Goal: a volume per atom of 12.15 Å³ for MnFeCo5Pt (Pmmm), within 0.01 Å³, by choice of strain along [010] under uniaxial stress. The runs are done with MACE-MPA-0 in MACE 0.3.16. Only the settings -2, -1, 0, +1 and +2 % are available for runs.

At 0 %, the first calculation yields 12.10 Å³. So far the result is too low. We know that stretching a crystal usually gives it more volume. This points to +2 % as the next setting, which gives 12.18 Å³. The last two runs define a line that meets the target near +1.3 %. Running at +1 %, the nearest setting, gives 12.15 Å³. The result lies within the tolerance, and the target of 12.15 Å³ is met after three runs.